Which of 8 crystals that contain nickel has a longitudinal speed of sound of 6.30 km/s, within 0.07 km/s? We calculate the longitudinal speed of sound for one candidate at a time, using PBE in VASP 6.6.1.

Before we begin, it helps to see what is known. Earlier calculations give the following mean nearest-neighbour distances for the candidates.

| candidate | structure | mean nearest-neighbour distance (Å) |
|---|---|---|
| TaMnAlNi | F-43m | 2.59 |
| V6NiCu | Pm-3 | 2.39 |
| Ni2RuSi6 | I4/mmm | 2.37 |
| BeNi | CsCl type | 2.26 |
| Al3NiAg2 | P4/mmm | 2.66 |
| YNiSb | half-Heusler | 2.76 |
| NiIrW2 | Pmmm | 2.67 |
| VNi2Si | Pmm2 | 2.45 |

A trend from earlier results guides the choice. Among crystals that contain nickel, those whose mean nearest-neighbour distance is larger mostly have a longitudinal speed of sound that is lower. The first candidate is V6NiCu, which gives 6.68 km/s. Too high. To bring the value down, we move to a larger mean nearest-neighbour distance. The next candidate is VNi2Si with 2.45 Å, and it gives 6.27 km/s. This is within the tolerance of the target, so this crystal is the one we were looking for.